Which of 11 crystals of three elements comes to a maximum zone-centre phonon frequency without LO shift of 574.76 cm⁻¹, within 20.00 cm⁻¹? Calculations with PET-OMat-S in UPET, made one candidate at a time, answer this. Earlier calculations give the bulk modulus for every candidate, as shown below.

| candidate | bulk modulus (GPa) |
|---|---|
| TaVH (Cm) | 175 |
| Hf2GaRh (Pmmm) | 137 |
| Si3GeSn (Cm) | 66 |
| WMoC (I4_1md) | 267 |
| CoRhRu (Imm2) | 208 |
| Mn4Al5Co (P4/mmm) | 146 |
| AlW2N (P6_3/mmc) | 242 |
| Nb4V2C3 (P-3m1) | 208 |
| Ta2MoC3 (I4/mmm) | 306 |
| Mg2HgTe3 (Imm2) | 35 |
| K4PbP2 (R-3m) | 14 |

For crystals of three elements, earlier results indicate that the maximum zone-centre phonon frequency without LO shift is mostly higher where the bulk modulus is higher. I chose the candidates accordingly.

A first calculation for WMoC gave 717.88 cm⁻¹.

The value was too high. AlW2N has a lower bulk modulus (242 GPa) and gave 577.38 cm⁻¹.

That places the crystal within the tolerance, and the search among the candidates ended there.